We screen 11 crystals that contain gallium for a band gap of 4.50 eV, allowing 0.20 eV, with sequential MS2 calculations in VASP. All calculations use structures that we first relax with PBEsol.

The candidates and their known mean atomic mass are as follows.

| candidate | structure | mean atomic mass (u) |
|---|---|---|
| Al7GaSb4As4 | Cm | 65 |
| MnGa2SiO6 | P-6m2 | 32 |
| Sc2GaInO6 | R3 | 37 |
| ScAlGa2O6 | Cm | 31 |
| GaBiN2 | R-3m | 77 |
| AlGaInSb3 | Imm2 | 96 |
| GaInSb2 | R3m | 107 |
| Y2GaIn2N5 | R-3m | 55 |
| LiGaO2 | R-3m | 27 |
| AlGaO3 | R-3 | 29 |
| GaInN2 | P-4m2 | 53 |

The choice of candidates follows a trend seen in earlier results for crystals that contain gallium. In these, a higher mean atomic mass usually comes with a smaller band gap.

1. We start with MnGa2SiO6 and obtain a band gap of 0.00 eV.
2. Since the result is too low, the next candidate has a lower mean atomic mass. LiGaO2 (27 u) gives 4.33 eV.

This makes it the crystal sought, and the search stops here.